# Choosing the strain along [0001] under uniaxial stress for a target band gap in YSc2In2N5 (R3m)

We want to know at what strain along [0001] under uniaxial stress the band gap of YSc2In2N5 (R3m) comes to 1.08 eV, give or take 0.01 eV. To find out, we run PBEsol in Quantum ESPRESSO 7.5. The settings we are able to run are 0, +0.75, +1.5 and +2.25 %, and no others.

The first setting is +0.75 %, which gives 1.12 eV. We are above the target and do not yet know which way to go, so we also run at 0 %. That gives 1.17 eV. Drawing a straight line through the last two results, the target lies near +1.35 %. The nearest available setting, +1.5 %, gives 1.07 eV. That falls within the tolerance, so the search is finished.